Among 8 selenium-doped crystals that contain sulfur, which has a substitution energy of 0.310 eV? We accept a deviation of 0.020 eV. The substitution energy comes from LDA calculations in CP2K 2026.2, one candidate at a time.

From earlier calculations, the candidates have these distances to the site's neighbours:

| candidate | crystal structure | defect | mean distance to neighbours (Å) |
|---|---|---|---|
| InSbTe2S | R3m | Se-doped, cell of 35 atoms | 2.7641 |
| Cu3TeS3Cl | R3m | Se-doped, cell of 32 atoms | 2.3578 |
| HgS | zinc blende | Se-doped, cell of 32 atoms | 2.6173 |
| CdZnS2 | P3m1 | Se-doped, cell of 36 atoms | 2.4830 |
| ZnHgS2 | Cm | Se-doped, cell of 36 atoms | 2.4904 |
| TeS3 | Im-3m | Se-doped, cell of 32 atoms | 2.6035 |
| MgSnTeS | R3m | Se-doped, cell of 52 atoms | 2.7405 |
| Ge4SnTe4S | R3m | Se-doped, cell of 30 atoms | 2.8712 |

In selenium-doped crystals that contain sulfur, a larger distance to the site's neighbours tends to come with a lower substitution energy. Earlier results show this, and it steers the next pick.

Starting with Se-doped InSbTe2S, we obtain -0.127 eV.

The value is too low. Next comes Se-doped TeS3, whose distance to the site's neighbours is smaller, at 2.6035 Å. It gives -0.207 eV.

The rule of thumb failed for Se-doped TeS3. Its result is further from the target, so distance to the site's neighbours is not the whole story. The search continues. Since the value is too low, the next candidate has a smaller distance to the site's neighbours. That is Se-doped CdZnS2, with 2.4830 Å. Its result is 0.346 eV.

A straight line through the last two results puts the target at a distance to the site's neighbours of about 2.4908 Å. The closest remaining candidate is Se-doped ZnHgS2, at 2.4904 Å. It gives 0.300 eV.

That matches the target of 0.310 eV. The search ends here.